## Setting the mean nearest-neighbour distance of LuGa5Co (P4/mmm) by strain along [001] under uniaxial stress

At which strain along [001] under uniaxial stress does the mean nearest-neighbour distance of LuGa5Co (P4/mmm) reach 2.595 Å, within 0.001 Å? Calculations with PBE in the unnamed code are used to find out. Runs can be done only at -3, -2, -1 and 0 %, and at no other settings.

At 0 %, the first result is 2.603 Å. The value so far is too high. Since stretching a crystal usually moves its atoms apart, the next run uses -1 %, which gives 2.600 Å. A straight line through the last two runs reaches the target at about -2.7 %. The nearest available setting is -3 %, which gives 2.594 Å. This is close enough to 2.595 Å, and the search ends.